Calculations with r2SCAN in VASP are used to locate the biaxial strain in the (010) plane at which the volume per atom of TiTaNbRu3 (Amm2) reaches 15.133 Å³ to within 0.030 Å³. Runs are limited to -3.6, -2.4, -1.2 and 0 %, and no intermediate settings are available.

The initial calculation at 0 % yields 15.334 Å³.

So far the value is too high. It is known that stretching a crystal usually gives it more volume. The search therefore moves to −2.4 %, which gives 14.981 Å³.

From the last two runs, a linear estimate puts the target at roughly −1.4 %. The run at −1.2 %, the nearest available setting, gives 15.146 Å³.

With this, the target of 15.133 Å³ is met within the tolerance, and the search stops here.